For Sr2MnO3 (Immm) I looked for the strain along [010] under uniaxial stress that gives a volume per atom of 14.76 Å³, accepting a deviation of up to 0.01 Å³. The calculations were done with HSE06 in the unnamed plane-wave code. Only the following settings can be run: -1, -0.5, 0, +0.5 and +1 %.

A first calculation at −1 % yields 14.72 Å³.

The value so far is too low. Since stretching a crystal usually gives it more volume, I moved to 0 %, which gave 14.79 Å³.

From the last two runs, a linear estimate points to about −0.43 %, so I chose −0.5 % as the nearest available setting. It gives 14.76 Å³.

That meets the target within tolerance. I ended the search after three runs.